I wanted to find the biaxial strain in the (100) plane at which In3AsP2 (I-4m2) had a strain normal to the plane of -1.034 %, to within 0.100 %, and ran PBEsol calculations in the unnamed code to find it. The calculations could only be run at -1.6, -0.8, +0.8 and +1.6 %.

Starting at -1.6 %, I got 1.216 %. The result so far was too high, and a crystal that is stretched in a plane usually gets thinner across it. That pointed to +0.8 % as the next setting, which gave -0.551 %. From a linear estimate based on the last two runs, the target lay at about +1.46 %. I used +1.6 %, the nearest setting available, and got -1.066 %. The result was within the tolerance, which ended the search after three runs.